For Ti3AlC (Pm-3m), the biaxial strain in the (001) plane required for a density of 4.32 g/cm³ within 0.01 g/cm³ is located by successive PBEsol runs in the unnamed code. Calculations are available only at the following settings: -2.25, -1.5, -0.75 and 0 %.

At 0 %, the initial calculation yields 4.27 g/cm³. The current value is too low. Since stretching a crystal usually lowers its density, the next run uses −0.75 % and gives 4.32 g/cm³. The target of 4.32 g/cm³ is thus reached within tolerance after two runs.